# Finding the pressure that gives SrCaO2 (R-3m) a chosen volume per atom

Suppose we need the volume per atom of SrCaO2 (R-3m) to be 14.98 Å³, within 0.04 Å³. We find the pressure that achieves this by calculating with PBE in VASP at one setting after another. Only a fixed set of settings is available for the runs, namely 0, 2, 4 and 6 GPa.

To start, we try 0 GPa, which gives 15.86 Å³.

The result so far is too high. Since pressure lowers the volume per atom, the next setting should lie on the side that corrects this, so we ran 4 GPa, which gave 15.25 Å³.

The last two runs define a straight line, and it meets the target at about 5.8 GPa. Since 6 GPa is the nearest setting we can use, we run there and find 14.99 Å³.

This meets the target within the tolerance, and the search stops here. All together, three runs were made.

To see the runs side by side, the table below gives each of them in the order it was carried out.

```
pressure (GPa)	volume per atom (Å³)
0	15.86
4	15.25
6	14.99
```